## Determination of the biaxial strain in the (100) plane that sets the density of NaFeO2 (C2/m)

Question: at which biaxial strain in the (100) plane does the density of NaFeO2 (C2/m) reach 4.16 g/cm³, within 0.01 g/cm³? Calculations with PBE in GPAW 26.7.0 are used to answer it. The available settings are restricted to -1, -0.5, 0, +0.5 and +1 %.

The first run, at 0 %, gives 4.22 g/cm³. +0.5 % is chosen next because the value so far is too high and stretching a crystal usually lowers its density. It gives 4.19 g/cm³.

Fitting a straight line to the last two results puts the target near +1.00 %. The run is made at +1 %, the nearest available setting, and gives 4.16 g/cm³. The result matches 4.16 g/cm³ within the tolerance. The search ends here.